AlIn2AsP2 (P3m1): locating the biaxial strain in the (0001) plane that yields a chosen minimum direct gap

Target for this series: a minimum direct gap of 0.59 eV for AlIn2AsP2 (P3m1), within 0.02 eV, by adjusting the biaxial strain in the (0001) plane. Calculations are done with LDA in SIESTA 5.4.2. Structural relaxation was carried out separately, with PBE, before the present calculations. Calculations could be carried out only at the following settings: -3, -1.5, 0, +1.5 and +3 %.

The series began at 0 %, with a result of 0.74 eV. As the value is too high and the direction is not yet known, a second point was calculated at -3 %. The result was 0.82 eV. The change was in the wrong direction. A run at +1.5 %, on the opposite side, gave 0.59 eV. The result agrees with the target of 0.59 eV within the tolerance, so no further runs are needed. The search took three runs.